The aim is to find the strain along [001] under uniaxial stress at which Sc2PbS4 (Pnma) attains a minimum direct gap of 1.848 eV (tolerance 0.006 eV). Calculations with PBE in Quantum ESPRESSO 7.5 are used to answer this. Calculations are available only at the following settings: 0, +1, +2 and +3 %.

The run at 0 % returns 1.767 eV.

An extreme setting was used for the first run, and the resulting value fell short of the target. The remaining settings all lie on one side of it. Of these, +1 % came next and gave 1.814 eV.

The straight line through the previous two results meets the target at about +1.7 %. Taking the nearest available setting, +2 %, the value obtained is 1.849 eV.

This meets the target within the tolerance. The search concludes after three runs.